At which pressure does the Fermi velocity of TiAl (P4/mmm) reach 3.80 ×10⁵ m/s, within 0.01 ×10⁵ m/s? This is determined by calculations with PBE in CP2K. No settings other than 0, 3, 6 and 9 GPa were considered in the calculations.

At 9 GPa, the first run yields 3.84 ×10⁵ m/s.

The extreme setting used first gave too high a value. Consequently, only the settings on one side were left to be tried, and the run with 6 GPa followed, yielding 3.80 ×10⁵ m/s.

This value lies within the tolerance, so the search was concluded after two runs.